We want to find the share of Hg replaced by Sb at which HgTe (zinc blende) has a lattice parameter a of 6.63 Å, to within 0.01 Å. The calculations use r2SCAN-L in VASP 6.6.1. Keep in mind that the runs are limited to 0, 6.25, 12.5 and 25 %.

At 6.25 %, the first result is 6.67 Å. Too high so far. A second run at 25 %, to learn the direction, gives 6.81 Å.

A linear estimate from the last two points puts the target near 0.9 %, so we run at 0 %, the closest setting, and get 6.63 Å. This is within the tolerance, and no further runs are needed.